Calculations with r2SCAN in VASP determine the biaxial strain in the (010) plane at which TiVGa5 (Pmc2_1) has a mean nearest-neighbour distance of 2.668 Å, to within 0.001 Å. The available settings are limited to -1, 0, +1 and +2 %.

The search begins at 0 %, with a result of 2.665 Å. The last result was too low. Given that stretching a crystal usually moves its atoms apart, +2 % is chosen next. It yields 2.674 Å. By a linear estimate the target lies at about +0.7 %. The next run is at the nearest available setting, +1 %: 2.670 Å. Settings 0 % and +1 % are neighbours, and the target 2.668 Å falls between their results. Both lie outside the tolerance, so no setting is accepted. +1 % comes closest, with 2.670 Å. By linear interpolation the target corresponds to roughly +0.6 %.

The following table lists each of the runs above in the order in which they were carried out.

| strain (%) | mean nearest-neighbour distance (Å) |
|---|---|
| 0 | 2.665 |
| 2 | 2.674 |
| 1 | 2.670 |